I want to find the biaxial strain in the (0001) plane at which Al2SbP (R3m) has a density of 3.427 g/cm³, to within 0.009 g/cm³. The runs use PBEsol in VASP. For reference, the settings that can be run are -1.2, 0, +1.2 and +2.4 %. Values in between cannot be computed directly.

First run: at 0 %, the value is 3.485 g/cm³. So far the result is too high. It is known that stretching a crystal usually lowers its density. That points to +2.4 % as the next setting, and it gives 3.365 g/cm³. From the last two runs, a linear estimate gives +1.2 %. The closest setting available is +1.2 %, and it gives 3.424 g/cm³. That is close enough to the target of 3.427 g/cm³, and the search stops after three runs.